For Sb2TeS2 (I4/mmm), we search for the pressure that brings the lattice parameter a to 4.4967 Å, accepting any result within 0.0030 Å. All runs use PBE+D3 in CP2K 2026.2. Runs are available at 0, 1, 2 and 3 GPa and at no other settings.

The first run, at 0 GPa, gives 4.5432 Å. The value obtained so far is too high. Since pressure usually shortens the lattice parameters, the next run uses 2 GPa, which gives 4.4954 Å. The result is close enough to the target of 4.4967 Å, and no further runs are needed. By interpolation, the setting for exactly 4.4967 Å lies at about 1.95 GPa.